This section determines the biaxial strain in the (0001) plane that brings the mean nearest-neighbour distance of TiMoN2 (P-6m2) to 2.1448 Å within 0.0010 Å. The calculations use PBEsol in VASP. The setting must come from the list -0.8, 0, +0.8 and +1.6 %, as these are the only values at which a run is possible.

We begin at 0 % and obtain 2.1364 Å. The value so far is too low. Since stretching a crystal usually moves its atoms apart, the next run moves to +0.8 %, which gives 2.1442 Å. This lies within the tolerance, and the search ends after two runs.